Target: a Young's modulus of 90 GPa for Al5As4P (Imm2), within 1 GPa. The setting varied is share of As replaced by Sb, and each run uses PET-OMat-S in UPET. The available settings are limited to 25, 50, 75 and 100 %.

The first run, at 100 %, gives 77 GPa.

The first run used a setting at one end of the available range, and its value was too low. Only settings on one side therefore remain, and the next is 75 %, which gives 83 GPa.

The straight line through the two most recent runs meets the target at about 46 %. At 50 %, the nearest setting, the result is 90 GPa.

That is close enough to 90 GPa, and the search finishes here.